# Finding the biaxial strain in the (100) plane at which Si3Ge3N8 (Imm2) attains a chosen volume per atom

At what biaxial strain in the (100) plane does Si3Ge3N8 (Imm2) reach a volume per atom of 9.609 Å³, within 0.020 Å³? I addressed this with a series of MACE-MPA-0 calculations in MACE 0.3.16. Calculations can be carried out only at the following settings: 0, +0.75, +1.5 and +2.25 %.

I started the search at 0 %, which gave 9.242 Å³.

Given that stretching a crystal usually gives it more volume, and that the value so far was too low, the appropriate next setting was +1.5 %. At this setting I found 9.480 Å³.

The last two runs, joined by a straight line, point to about +2.31 %. At +2.25 %, the closest available setting, I obtained 9.602 Å³.

With this value inside the tolerance, I stopped the search after three runs in total.

For reference, I give every run in the following table, in the order in which it was performed.

```
strain (%)	volume per atom (Å³)
0	9.242
1.5	9.480
2.25	9.602
```